# Which of the crystals of four elements has the required minimum direct gap

We seek, among 14 crystals of four elements, a crystal whose minimum direct gap is 0.759 eV to within 0.100 eV. Each candidate is calculated in turn using r2SCAN in VASP 6.6.1.

The volume per atom of each candidate is known from earlier calculations and is listed below.

```
candidate   structure  volume per atom (Å³)
RbAlC2O6          R-3                 12.18
AlGaIn2N4        Cmmm                 11.17
LaTaPb2O6        C2/m                 15.56
InCdAsS           R3m                 27.06
ScAl2InN4        P3m1                 12.69
BaZr2SnO6        Cmcm                 14.76
Sc2TaNbO8          P2                 11.71
Cd3HgSeS3        P3m1                 26.47
Zn6TeSeS4        P3m1                 21.49
Cd5PbSe3S3       P3m1                 28.71
Sr2WTeO8          I-4                 14.80
K2SnPbO4        P-6m2                 19.98
Zr2HfTiO8        Cmmm                 12.14
Ba2BiPO6        Fm-3m                 13.56
```

Among crystals of four elements, a larger volume per atom mostly goes with a smaller minimum direct gap, according to earlier results. The search uses this rule.

We begin with Sc2TaNbO8 and obtain 4.155 eV.

This result is too high. A crystal with a larger volume per atom is tried next. That is Cd3HgSeS3, with a volume per atom of 26.47 Å³. It gives 0.517 eV.

The result is below target, so a smaller volume per atom is called for. Zn6TeSeS4 has 21.49 Å³ and comes out at 0.741 eV.

This crystal is the one sought, and the search ends.